### Finding a crystal with the right effective hole mass among crystals that contain silicon

Which of these 11 crystals that contain silicon has an effective hole mass of 0.667 mₑ? We accept anything within 0.050 mₑ and check candidates one by one with HSE06 calculations in VASP. The geometry of each crystal comes from an earlier relaxation with r2SCAN.

The table below lists the band gap for each candidate, taken from earlier calculations.

| candidate | structure | band gap (eV) |
|---|---|---|
| TiSi2GeO8 | Pm | 3.0 |
| Ca6Si2SO | C2/m | 1.2 |
| Ca3SiS | Imma | 1.1 |
| HfSi2GeO8 | Pm | 3.7 |
| ZrSi2GeO8 | Pm | 3.2 |
| Si2GeSnO8 | Pm | 4.3 |
| Ca3SiO | Imma | 0.6 |
| Si2GeSn3N8 | Cm | 2.4 |
| BSi2As | I-42d | 0.7 |
| ZnCuAgSiS4 | I-4 | 2.4 |
| CuSiAsS | R3m | 1.1 |

To choose the next candidate, we lean on earlier results for crystals that contain silicon, which show that those with a larger band gap mostly have a larger effective hole mass.

We start with CuSiAsS, and its effective hole mass comes out as 0.374 mₑ. As the result falls short of the target, Ca6Si2SO, with a larger band gap of 1.2 eV, is calculated next and gives 0.249 mₑ. With Ca6Si2SO we actually got further from the target, which the rule of thumb didn't predict. Clearly the band gap doesn't decide everything. With the value below the target, Si2GeSn3N8 is tried next for its larger band gap of 2.4 eV. The result is 0.697 mₑ. So this crystal is the one we wanted, and we are done.